Which biaxial strain in the (0001) plane gives MgSiAs2 (R-3m) the desired mean nearest-neighbour distance

We ask at which biaxial strain in the (0001) plane the mean nearest-neighbour distance of MgSiAs2 (R-3m) reaches 2.64 Å, within 0.01 Å. rSCAN calculations in VASP answer this. Calculations are available only at 0, +1, +2 and +3 %.

The first run, at 0 %, gives 2.60 Å. So far the value is too low. The next setting is +2 %, chosen because stretching a crystal usually moves its atoms apart. It gives 2.62 Å. The direction is right. The step was not large enough, so we continue to +3 %. It gives 2.64 Å. This value is close enough to 2.64 Å. The search is complete after three runs.